We next determine the biaxial strain in the (100) plane that gives ZrTiPb2O6 (Pmm2) a mean nearest-neighbour distance of 2.0635 Å, within 0.0004 Å, through a series of SevenNet-0 calculations in SevenNet. Runs are available at -2.25, -1.5, -0.75 and 0 % and at no other settings.

A first run at 0 % returns 2.0559 Å. Because the first run was already at a limit of the range and came out too low, the remaining choices all fall on one side. −1.5 % was next in line and produced 2.0623 Å. The direction was right, but the step was too small. A run at −2.25 % gives 2.0643 Å. Between −2.25 % and −1.5 %, two neighbouring settings, the result passes through 2.0635 Å, yet neither run is within the tolerance. We therefore report −2.25 % as the closest, at 2.0643 Å, and note that linear interpolation gives about −1.95 %.